## A target ionisation energy among single layers

Target: an ionisation energy of 6.51 eV, within 0.07 eV, among 16 single layers. Candidates are computed one by one using PBE in VASP.

The table lists the band gap of each candidate, taken from earlier calculations.

| candidate | band gap (eV) |
|---|---|
| Bi4Se3O3 | 0.712 |
| Ge2SnSb6Te12 | 0.664 |
| SnPbBr4 | 2.234 |
| Bi3SbTe3Se3 | 0.511 |
| ZrHf3S8 | 1.244 |
| InCuSe2 | 0.983 |
| BaSn2PbF8 | 4.374 |
| MnBi2Se4 | 0.603 |
| KBr | 4.428 |
| Bi4Te3S3 | 0.499 |
| ZrHf2PtS8 | 0.905 |
| TlF | 3.620 |
| SiSe2 | 0.469 |
| Cd2PI | 0.597 |
| ZrMo2O8 | 3.224 |
| ZrHfTiS6 | 0.766 |

The choice is guided by earlier results for single layers: where the band gap is larger, the ionisation energy is mostly higher.

1. The first candidate is MnBi2Se4, with an ionisation energy of 5.26 eV.
2. Since the value is too low, we pick ZrMo2O8 with its larger band gap (3.224 eV) and obtain 8.80 eV.
3. From a straight line through the last two points, the band gap should be near 1.528 eV. We choose ZrHf3S8, with 1.244 eV, and obtain 6.42 eV.
4. Too low. Next is SnPbBr4, with the larger band gap of 2.234 eV, giving 6.55 eV.

That matches 6.51 eV within tolerance, and this crystal is the one looked for, found after four runs.